At which biaxial strain in the (110) plane does SrTa2PbO6 (P4/mmm) reach a density of 9.335 g/cm³, within 0.009 g/cm³? We answer this with r2SCAN calculations in the unnamed code. Only the settings -0.75, 0, +0.75 and +1.5 % are available for runs.

A first run at -0.75 % returns 9.519 g/cm³. So far the result is too high. Given that stretching a crystal usually lowers its density, +0.75 % is the natural next step, and it gives 9.397 g/cm³. From a straight line through the two latest results, the target should lie near +1.51 %. The closest setting, +1.5 %, gives 9.337 g/cm³. This lies within the tolerance of the target, so the search ends after three runs.